The task is to find which of 13 crystals that contain aluminium has a transverse speed of sound of 1.7 km/s, within 0.1 km/s. The transverse speed of sound is calculated for one candidate at a time with PET-OMAD-S in UPET. The known mean atomic mass of the candidates is as follows.

| candidate | mean atomic mass (u) |
|---|---|
| AlN (rock salt) | 20.5 |
| Ti5AlSb2 (I4/mcm) | 63.7 |
| YAlInN3 (Cm) | 45.5 |
| Al5SbAs4 (R3m) | 55.6 |
| Al2Ga3BN6 (P3m1) | 29.8 |
| AlCuIr2 (P4/mmm) | 118.7 |
| TaAlSiC (R3m) | 62.0 |
| Al2In2SbP3 (Cmm2) | 62.3 |
| AlInAg2Te4 (I-4) | 108.5 |
| Sc2AlIn5 (I4/mmm) | 86.4 |
| Al2InSbAs2 (P3m1) | 73.4 |
| LiAl2Ir (Heusler) | 63.3 |
| Ti5NbAl2C4 (P3m1) | 36.2 |

In crystals that contain aluminium, the transverse speed of sound is mostly lower when the mean atomic mass is higher, as earlier results show. The search uses this trend to pick candidates.

The search starts with Ti5NbAl2C4, which gives 4.9 km/s. Since the value is above the target, a crystal with a higher mean atomic mass is chosen next. This is Sc2AlIn5, at 86.4 u, and it gives 2.1 km/s. To lower the result, the search moves to a higher mean atomic mass, choosing AlInAg2Te4 (108.5 u). Its result is 1.7 km/s. This crystal meets the target of 1.7 km/s, found after three runs.